Among 10 crystals that contain strontium, a crystal with a Young's modulus of 173.18 GPa, within 8.00 GPa, is sought. Candidates are calculated one after another with r2SCAN, using VASP.

The following table gives, for each candidate, the formation energy taken from earlier calculations.

```
candidate,structure,formation energy (eV/atom)
SrCd2Bi2,P-3m1,-0.50
BaSrNb2O6,Fm-3m,-3.16
BaSrAgSbO6,I-4,-1.96
Sr4H3F5,P-43m,-2.90
Sr2Si,antifluorite,-0.46
SrAgO2,P4/mmm,-1.70
SrCaO2,P4/mmm,-3.08
Sr2HfGeO6,Fm-3m,-3.15
SrCuO2,P4/mmm,-1.95
SrAuO2,P4/mmm,-1.62
```

Earlier results for crystals that contain strontium show that those with a higher formation energy mostly have a lower Young's modulus. This guides the choice of candidates.

The first candidate is SrAgO2, with a calculated Young's modulus of 137.54 GPa.

This is below the target, so a crystal with a lower formation energy is taken next. The choice is BaSrAgSbO6, whose formation energy is −1.96 eV/atom, and it gives 120.60 GPa.

Against the expected tendency, BaSrAgSbO6 takes the result further from the target. The formation energy evidently does not determine the outcome alone, and the search goes on. As the value is too low, a candidate with a lower formation energy is selected, namely Sr4H3F5, with −2.90 eV/atom. Its result is 83.93 GPa.

The result for Sr4H3F5 moved away from the target, contrary to the rule of thumb, which shows that the formation energy is not the only factor. The search continues. To bring the result up, a candidate with a lower formation energy is needed. The next calculation is for BaSrNb2O6, with a formation energy of −3.16 eV/atom, and gives 239.57 GPa.

Joining the last two results by a straight line places the target near a formation energy of −3.05 eV/atom. Among the candidates left, SrCaO2 (−3.08 eV/atom) is the closest, and its calculation yields 168.82 GPa.

The crystal thus meets the target of 173.18 GPa, and the search concludes.